# Searching crystals of three elements for a given effective hole mass

We want to find, among 14 crystals of three elements, one with an effective hole mass of 2.693 mₑ (within 0.040 mₑ). Each candidate is calculated in turn using PBEsol+D3 in SIESTA. For the structures themselves, a relaxation with PBEsol was done first, and these calculations start from it. From earlier calculations, the band gap of each candidate is already known:

```
candidate         band gap (eV)
Ga2CdSe4 (I-4)             1.49
Al5As4P (Cm)               1.36
MgZn5O6 (P31m)             1.28
CaPbF4 (P2_1/m)            4.78
Zn7Se2S5 (I-4m2)           2.00
LiPN2 (I-42d)              3.57
Ge5PbC6 (P3m1)             0.95
Cd7HgSe8 (Cm)              0.50
AlIn2N3 (I-4m2)            0.62
AlGa2N3 (I-4m2)            2.49
In2CdSe4 (I-4)             0.95
Cd7HgTe8 (Cm)              0.60
SrCaO4 (C2/m)              2.83
Al5As3P2 (R3m)             1.22
```

To choose the next candidate, it helps that for crystals of three elements a larger band gap has mostly gone with a larger effective hole mass in earlier results. First up is LiPN2, and its effective hole mass is 1.211 mₑ. The value is below the target. A crystal with a larger band gap is needed, so I took CaPbF4 (band gap of 4.78 eV), and it gives 2.683 mₑ. So this is the one, and the search ends after two runs.